# Progress report: strain along [0001] under uniaxial stress and the uniaxial stress of YCuO2 (P6_3/mmc)

My target is a uniaxial stress of −3.4 GPa for YCuO2 (P6_3/mmc), with a tolerance of 0.4 GPa. I vary the strain along [0001] under uniaxial stress and calculate each setting with r2SCAN+D3(BJ)-ATM in the unnamed plane-wave code. I have set up calculations at -1.6, -0.8, +0.8 and +1.6 % only. Settings between these values are not possible.

My first calculation was at −0.8 %. The result is −1.8 GPa. The value so far was too high. Since more stretching needs more tensile stress, I moved to −1.6 %, on the side this points to, and obtained −3.5 GPa. That is close enough to the target of −3.4 GPa, and the search ends here.